The question here is which biaxial strain in the (001) plane brings the minimum direct gap of Mg3Hf2O7 (Cmc2_1) to 4.2 eV within 0.1 eV. It is answered with vdW-DF-C09 calculations in SIESTA. The crystal structures had been relaxed with r2SCAN before these calculations. At settings other than 0, +1.5, +3 and +4.5 %, no runs could be done.

The first run, at +4.5 %, gives 3.7 eV. With the first run at the limit of the range and its value too low, only the settings on the far side were left to try. +1.5 % came next and gave 4.2 eV. The result lies close enough to 4.2 eV to count as a match, and the search stopped here.